Among 13 point defects in crystals that contain antimony, a crystal with a change in volume per atom of -0.671 % ± 0.080 % is sought. Candidates are calculated one by one with rVV10 in the unnamed plane-wave code. The candidates and their distance to the site's neighbours, taken from earlier calculations:

| candidate | crystal structure | defect | mean distance to neighbours (Å) |
|---|---|---|---|
| Ge3Sb2Se6 | R3m | 25% Si | 2.78 |
| Ge2Sb2Te5 | P-3m1 | 25% Sn | 3.19 |
| YGe2SbTe5 | P3m1 | 14.3% Pb | 3.26 |
| InSbS | C2/m | O-doped, cell of 36 atoms | 2.18 |
| Sb2TeSe2 | R3m | Pb-doped, cell of 35 atoms | 3.09 |
| Bi3SbTe6 | R3m | Ge-doped, cell of 40 atoms | 3.13 |
| Sn2Sb2Te4S | P-3m1 | Br-doped, cell of 36 atoms | 3.27 |
| InGe2SbTe5 | P3m1 | Al-doped, cell of 36 atoms | 2.78 |
| GeSb4Te7 | P-3m1 | Mg-doped, cell of 48 atoms | 3.04 |
| ScGe2SbTe5 | P3m1 | 7.14% Li | 3.03 |
| Sb2S3 | Pnma | Pb-doped, cell of 40 atoms | 2.88 |
| Bi2Sb2Te5S | Cm | Sn-doped, cell of 30 atoms | 3.17 |
| Sb2Te3 | R-3m | Re-doped, cell of 35 atoms | 2.78 |

For point defects in crystals that contain antimony, earlier results indicate that the change in volume per atom is mostly larger when the distance to the site's neighbours is larger. This is used to select candidates.

The first candidate is Ge3Sb2Se6 with 25% Si. Its change in volume per atom comes out as -3.126 %.

The result is too low. Br-doped Sn2Sb2Te4S, with a larger distance to the site's neighbours of 3.27 Å, follows and gives 0.273 %.

Linear estimate from the last two points: target at a distance to the site's neighbours of about 3.13 Å. Closest remaining candidate: Ge-doped Bi3SbTe6, at 3.13 Å. Result: -1.301 %.

By a linear estimate, the target corresponds to a distance to the site's neighbours of roughly 3.19 Å. Of those left, Ge2Sb2Te5 with 25% Sn, at 3.19 Å, is the closest and yields -0.660 %.

This meets the target within the tolerance, and the search among the crystals ends here.